The task is to determine the isotropic strain that brings the width of the top valence band of BAs (zinc blende) to 4.74 eV within 0.03 eV. All runs use PBE in the unnamed plane-wave code. Calculations can be carried out for -3, -2.5, -2, -1, 0, +0.5, +1.5, +2, +2.5 and +3 % only, and at no other setting.

Starting at 0 %, the calculation gives 5.07 eV. The value is too high, and the direction of change is not yet known. A second run at -3 % gives 5.62 eV.

By a linear estimate, the target lies at about +1.80 %. Running at the nearest available setting, +2 %, gives 4.74 eV. The target of 4.74 eV is met within tolerance, and the search stops here.